**Choice of pressure for a target effective electron mass in CsLuTi2O6 (Amm2)**

The pressure at which the effective electron mass of CsLuTi2O6 (Amm2) equals 1.677 mₑ, to within 0.020 mₑ, is found by calculations in VASP 6.6.1 with PBEsol. Admissible settings: 0, 1.5, 3, 4.5 and 6 GPa. No intermediate values can be computed.

At 6 GPa, the first run yields 1.424 mₑ.

The first run, made at the end of the available range, gave too low a value. This leaves the settings on one side only. Of these, 3 GPa is next, and it yields 1.673 mₑ. This meets the target 1.677 mₑ within the tolerance. The search ends, having taken two runs.